### Selecting a crystal with a target effective hole mass from crystals of three elements

We searched 12 crystals of three elements for a crystal whose effective hole mass equals 0.594 mₑ to within 0.060 mₑ, calculating one candidate at a time with PBE in Elk. All crystal structures had been relaxed with PBEsol before these calculations. The table below gives the minimum direct gap for each candidate, as obtained in previous calculations.

| candidate | minimum direct gap (eV) |
|---|---|
| Na2MgF4 (I4/mmm) | 6.12 |
| LaAlP2 (P3m1) | 0.96 |
| ZnSiN2 (R-3m) | 2.87 |
| Al4AsP3 (P-43m) | 1.28 |
| Ca3PF3 (Pm-3m) | 2.25 |
| ZrSiC2 (P3m1) | 0.76 |
| SrIF (P6_3/mmc) | 3.73 |
| LiAlO2 (R-3m) | 6.59 |
| KMgH3 (cubic perovskite) | 4.73 |
| Ga2CS (R3m) | 1.13 |
| YAlN2 (P-4m2) | 2.26 |
| LuAlP2 (P3m1) | 1.80 |

Earlier results for crystals of three elements showed that those with a larger minimum direct gap mostly had a larger effective hole mass. This guided the choice of candidates.

The search began with LiAlO2, which gave 1.760 mₑ. As the last result was too high, the search moved to a smaller minimum direct gap and took SrIF (3.73 eV), giving 0.693 mₑ. The straight line through the previous two results reached the target at a minimum direct gap of about 3.46 eV. Among those left, ZnSiN2 was nearest, at 2.87 eV, and its result was 0.676 mₑ. The next candidate, YAlN2, was chosen for its smaller minimum direct gap of 2.26 eV, because the previous value was too high. It gave 1.198 mₑ. With YAlN2, the value departed from the target, contrary to the guide. Since the minimum direct gap was evidently not the only influence, more candidates were tried. The next candidate, ZrSiC2, was chosen for its smaller minimum direct gap of 0.76 eV, because the previous value was too high. It gave 0.604 mₑ. This crystal met the requirement, and the search ended after five runs.